Searching crystals that contain lithium for a chosen effective electron mass

Which of 13 crystals that contain lithium has an effective electron mass of 0.34 mₑ, within 0.01 mₑ? The effective electron mass is calculated with PBE in FLEUR, one candidate at a time. The crystal structures were relaxed beforehand with PBEsol.

Known values of the band gap, from earlier calculations, are listed for each candidate below.

| candidate | structure | band gap (eV) |
|---|---|---|
| BaLiTeF | P4/nmm | 2.655 |
| Li3Sb | Fm-3m | 0.720 |
| Li5BrCl4 | R-3m | 5.282 |
| LiBiO2 | I4_1/amd | 0.459 |
| Li2CuCl3 | P-3m1 | 2.454 |
| SrLiIn3P4 | P-43m | 0.492 |
| Li3N | P6_3/mmc | 1.262 |
| LiBiO3 | C2/m | 1.162 |
| Li2S | antifluorite | 3.377 |
| LiZnP | half-Heusler | 1.272 |
| Li2YInO4 | I-4m2 | 2.703 |
| LiSbTe2 | R-3m | 0.716 |
| LiBiO3 | R-3 | 1.295 |

In crystals that contain lithium, as earlier results show, the effective electron mass mostly rises with the band gap: a larger band gap goes with a larger effective electron mass. This guides the search.

The first candidate is Li5BrCl4. Its effective electron mass comes out as 0.46 mₑ. The value lies above the target, so the next candidate needs a smaller band gap. Li2S, with 3.377 eV, gives 0.40 mₑ. A linear estimate through the last two points gives a band gap of about 1.472 eV. The nearest candidate still untried is LiBiO3 (R-3), at 1.295 eV, and it gives 0.36 mₑ. Too high. The search moves to a smaller band gap and takes Li3N (1.262 eV). Its result is 0.34 mₑ. This crystal meets the target, which ends the search after four runs.